Matching a set minimum direct gap: survey of crystals of two elements

Which of 10 crystals of two elements has a minimum direct gap of 3.8 eV, within 0.1 eV? Candidates are calculated one by one, using RPBE in SIESTA. All structures were first relaxed at the PBEsol level. Each candidate's mean atomic mass is known in advance, as shown here.

```
candidate  structure  mean atomic mass (u)
SiC              R3m                    20
Al2O3           Pbcn                    20
Sc2O3           Pbcn                    28
In2O3           Pbcn                    56
GeTe             R3m                   100
Ga2O3           Pbcn                    37
ZrO2        P4_2/nmc                    41
Si3N4          I-43d                    20
Ga2O3           R-3c                    37
MgS           P6_3mc                    28
```

In crystals of two elements, earlier calculations show the minimum direct gap tending to be smaller when the mean atomic mass is higher. Candidates are chosen with this in mind. We began with Si3N4, which gives 4.3 eV. The value exceeds the target. We therefore moved to Sc2O3, whose mean atomic mass is higher at 28 u, and obtained 3.7 eV. That identifies the crystal sought. The search is complete after two runs.